We search 10 films that contain lanthanum for a crystal with a minimum direct gap of 2.021 eV, accepting deviations up to 0.100 eV. Each candidate is calculated separately with r2SCAN in VASP.

The following table lists the mean nearest-neighbour distance of each candidate, as known from earlier calculations.

| candidate | crystal structure | film | mean nearest-neighbour distance (Å) |
|---|---|---|---|
| LaCuO2(11-20) | R-3m | 5.7 Å | 1.9209 |
| LaCl3(0001) | P6_3/m | 8.7 Å | 2.8107 |
| La3SiI5(001) | P-1 | 9.1 Å | 3.0032 |
| La2ZnNiO6(11-20) | R-3 | 8.2 Å | 1.9721 |
| LaNbO4(001) | I4_1/a | 5.9 Å | 1.9436 |
| LaCuSeO(100) | P4/nmm | 8.0 Å | 2.3360 |
| LaAs(001) | rock salt | 9.3 Å | 3.0404 |
| LaVO4(110) | I4_1/amd | 7.9 Å | 1.8358 |
| NaLaTe2(10-10) | R-3m | 7.9 Å | 3.0913 |
| LaCO(010) | C2/m | 7.9 Å | 1.9414 |

Among films that contain lanthanum, a larger mean nearest-neighbour distance has in earlier results mostly gone together with a smaller minimum direct gap. The search uses this to decide which candidate to try.

The calculation for LaNbO4(001), the first candidate, yields 4.688 eV. Because the last result is too high, we move to LaCl3(0001), whose mean nearest-neighbour distance of 2.8107 Å is larger. The calculation yields 4.352 eV. To bring the value down toward the target, a crystal with a larger mean nearest-neighbour distance is chosen next: NaLaTe2(10-10), at 3.0913 Å, which gives 1.969 eV. The crystal therefore matches the target within the tolerance and is the one the search was looking for.